A crystal with a set volume per atom among crystals that contain caesium

Looking among 14 crystals that contain caesium for a volume per atom of 16.09 Å³ within 0.50 Å³. Volume per atom is calculated for one candidate at a time, with PBE+U in VASP. Mean atomic mass, already known, for each candidate:

```
candidate           mean atomic mass (u)
Cs2FeAg3O4 (Ibam)                  70.93
CsRb2V3O6 (P1)                     46.06
CsCoPtF6 (Imma)                    55.66
CsK2Ni3F9 (R-3m)                   37.21
CsZn3NiF9 (P-6c2)                  39.91
CsGd2Ag3Te5 (Cmcm)                128.09
Cs2Cr4O9 (P4_2/m)                  41.19
CsVNiF6 (Imma)                     39.61
Cs2TlFeF6 (Fm-3m)                  64.00
CsHfCoF7 (Cmcm)                    50.33
Cs3MnF6 (P-1)                      56.77
Cs5RbMn2O5 (Cm)                    72.30
Cs2RbCrF7 (Cmmm)                   48.75
CsPrV2O7 (Pmc2_1)                  44.34
```

Earlier results for crystals that contain caesium show that those with a higher mean atomic mass mostly have a larger volume per atom. This guides the choice. Run 1 is Cs3MnF6, with volume per atom at 22.04 Å³. The result is too high, so CsK2Ni3F9 follows, its mean atomic mass lower at 37.21 u. Result 15.48 Å³. The last two results, joined by a straight line, reach the target at a mean atomic mass of approximately 39.03 u. The next candidate is therefore CsVNiF6 (39.61 u), giving 16.28 Å³. This crystal lies within tolerance of the target, and the search is complete.